**Tuning the density of Ge3Sn4C (P-43m) by varying the pressure**

Runs with SevenNet-0 in SevenNet 0.13.0 were used to locate the pressure at which the density of Ge3Sn4C (P-43m) equals 5.824 g/cm³ to within 0.020 g/cm³. Runs are restricted to the following settings: 0, 1.5, 3 and 4.5 GPa.

Starting at 0 GPa, the result is 5.659 g/cm³. So far the value is too low. The next setting follows from the fact that pressure raises the density, which points to 3 GPa. Its result is 5.973 g/cm³. From the last two runs, a linear estimate lands at about 1.6 GPa. At 1.5 GPa, the closest setting available, the result is 5.826 g/cm³. This is close enough to 5.824 g/cm³, and the search ends after three runs.

All runs mentioned so far are collected below in the order they were run.

<table>
<tr><th>pressure (GPa)</th><th>density (g/cm³)</th></tr>
<tr><td>0</td><td>5.659</td></tr>
<tr><td>3</td><td>5.973</td></tr>
<tr><td>1.5</td><td>5.826</td></tr>
</table>